Runs with HSE06@PBE in GPAW are used to pin down the biaxial strain in the (0001) plane at which the minimum direct gap of GaAlN2 (P3m1) equals 3.91 eV, to within 0.01 eV. The geometries used here come from an earlier relaxation with PBE. For reference, the available settings are -1.5, -0.75, 0, +0.75 and +1.5 %, and no others.

At 0 % the calculation returns 3.97 eV. Too high so far. A second run at -1.5 % is needed to see which way to move. Result: 4.07 eV. On a straight line through the last two results, the target would lie at about +0.90 %. The nearest setting to hand is +0.75 %. It gives 3.91 eV. That is within the tolerance of the target, so the search stops here after three runs.